# Locating a desired mean nearest-neighbour distance among crystals of space group Pmm2

To find which of 9 crystals of space group Pmm2 has a mean nearest-neighbour distance of 2.1981 Å within 0.0200 Å, I calculated the candidates one by one using VASP at the r2SCAN level.

The mean atomic mass of each candidate is already known and is listed below.

```
candidate   mean atomic mass (u)
SiSn                        73.4
Ge5Sn3                      89.9
AlCuSeS                     50.4
AlIn5As4P2                  80.2
Al4Ni2IrRu                  64.8
Cu4Ag3Pt                    96.6
InCuAg2                     98.5
YScAlInN4                   41.5
TaNb7N8                     59.0
```

Among crystals of space group Pmm2, a higher mean atomic mass has mostly gone with a larger mean nearest-neighbour distance in earlier results. This guided the choice of candidates. A first calculation for Al4Ni2IrRu gave 2.5040 Å. To bring the value down, I chose YScAlInN4, whose mean atomic mass is lower at 41.5 u. Its result was 2.2051 Å. This crystal is the one that was sought, and the search ended after two runs.